The aim was to find, among 13 crystals that contain sulfur, a crystal whose effective electron mass is 0.377 mₑ to within 0.020 mₑ. Each candidate was calculated separately using PBE+D3(BJ) in CP2K. These values refer to structures relaxed beforehand with PBE. From earlier calculations, the minimum direct gap is already available for all candidates:

<table>
<tr><th>candidate</th><th>minimum direct gap (eV)</th></tr>
<tr><td>Ga2Tl2SeS3 (Pm)</td><td>1.1</td></tr>
<tr><td>Cd6SeS5 (P3m1)</td><td>0.7</td></tr>
<tr><td>Zn5Te2Se2S (R3m)</td><td>0.4</td></tr>
<tr><td>Zn6SeS5 (P3m1)</td><td>1.5</td></tr>
<tr><td>Ga2In2SeS3 (Pm)</td><td>1.6</td></tr>
<tr><td>RbBiS2 (R-3m)</td><td>1.7</td></tr>
<tr><td>RbAu3S2 (C2/m)</td><td>1.5</td></tr>
<tr><td>AlCuS2 (I-42d)</td><td>1.5</td></tr>
<tr><td>Mg6SeS5 (P3m1)</td><td>2.7</td></tr>
<tr><td>Cd4SeS3 (R3m)</td><td>0.6</td></tr>
<tr><td>LiAlS2 (R3m)</td><td>1.4</td></tr>
<tr><td>ZnS (P6_3mc)</td><td>2.0</td></tr>
<tr><td>La4S5O (Cm)</td><td>2.4</td></tr>
</table>

As a guide, earlier results for crystals that contain sulfur suggest that a larger minimum direct gap usually goes with a larger effective electron mass, and candidates are chosen on that basis. The first candidate is Ga2In2SeS3, with a calculated effective electron mass of 0.484 mₑ. The value is too high. Moving to a smaller minimum direct gap, the next candidate was Ga2Tl2SeS3, with 1.1 eV, and it gave 0.373 mₑ. This is the crystal in question, and the search ends after two runs.